**Searching crystals that contain zinc for a given minimum direct gap**

This page records a search among 13 crystals that contain zinc for a minimum direct gap of 3.979 eV (tolerance 0.200 eV). Each candidate was calculated individually with PBE as implemented in CP2K.

Values of the volume per atom from earlier calculations are available for all candidates and are shown in the table.

| candidate | structure | volume per atom (Å³) |
|---|---|---|
| MgZn2Cd2O5 | C2/m | 11.68 |
| ZnTe | wurtzite | 29.82 |
| TiZnBi2 | P3m1 | 31.78 |
| CaZn3O4 | Cm | 13.68 |
| ZnHgF4 | I4_1/amd | 13.05 |
| MgZn3O4 | R3m | 12.47 |
| ZnCd3HgTe4Se | C222 | 33.93 |
| CaZnF4 | Cmmm | 14.24 |
| Zn2P2O7 | C2/m | 11.29 |
| SrZn2As2 | P-3m1 | 23.21 |
| ZnIn2Se4 | I-4 | 28.54 |
| ZnAl2SnN4 | Pm | 12.34 |
| Zn3HgTe4 | P3m1 | 31.65 |

Earlier results for crystals that contain zinc show that those with a larger volume per atom mostly have a smaller minimum direct gap. This tendency guides the choice of the next candidate.

The first candidate is Zn3HgTe4, whose minimum direct gap comes out as 0.200 eV.

The next candidate is Zn2P2O7, selected for its smaller volume per atom of 11.29 Å³, since the previous value was too low. Its result is 4.028 eV.

This crystal meets the target within the tolerance and is the one sought.